## Picking one of the films with (111) faces by its surface energy

Among 15 films with (111) faces, we looked for one with a surface energy of 1.72 J/m², within 0.07 J/m². The surface energy was calculated with MACE-MPA-0 in MACE, candidate by candidate.

The mean nearest-neighbour distance of every candidate was already known from earlier calculations. Here they are.

| candidate | crystal structure | film | mean nearest-neighbour distance (Å) |
|---|---|---|---|
| Ru3Sb(111) | Cu3Au type | 6.8 Å | 2.716 |
| GaFe3(111) | Cu3Au type | 6.2 Å | 2.542 |
| TaCo3(111) | Cu3Au type | 6.2 Å | 2.562 |
| Al2Au(111) | antifluorite | 17.3 Å | 2.599 |
| IrSn2(111) | fluorite | 3.7 Å | 2.767 |
| Zr3Al(111) | Cu3Au type | 10.1 Å | 2.981 |
| K2PtCl6(111) | Fm-3m | 17.3 Å | 2.599 |
| K(111) | bcc | 7.6 Å | 4.582 |
| GdTl3(111) | Cu3Au type | 5.5 Å | 3.277 |
| CeSn3(111) | Cu3Au type | 8.2 Å | 3.198 |
| Al3Rh(111) | Cu3Au type | 17.7 Å | 2.669 |
| AlFe3(111) | Cu3Au type | 10.4 Å | 2.512 |
| PdRu3(111) | Cu3Au type | 4.4 Å | 2.591 |
| Fe3Pt(111) | Cu3Au type | 8.6 Å | 2.596 |
| AuBi2(111) | fluorite | 16.4 Å | 3.037 |

Among films with (111) faces, a larger mean nearest-neighbour distance had mostly gone with a lower surface energy in earlier results. We used this to choose. First came CeSn3(111). Its surface energy was 0.67 J/m². Too low. The next candidate needed a smaller mean nearest-neighbour distance. AlFe3(111) had 2.512 Å and gave 1.95 J/m². A linear estimate placed the target at a mean nearest-neighbour distance of about 2.635 Å. Among the remaining crystals, Al3Rh(111) was closest at 2.669 Å. It came out at 0.84 J/m². From the last two results, a straight line pointed to a mean nearest-neighbour distance near 2.545 Å. We took GaFe3(111), whose mean nearest-neighbour distance was 2.542 Å. It gave 1.74 J/m². That was within the tolerance, so this crystal was the one sought. No more crystals were tried.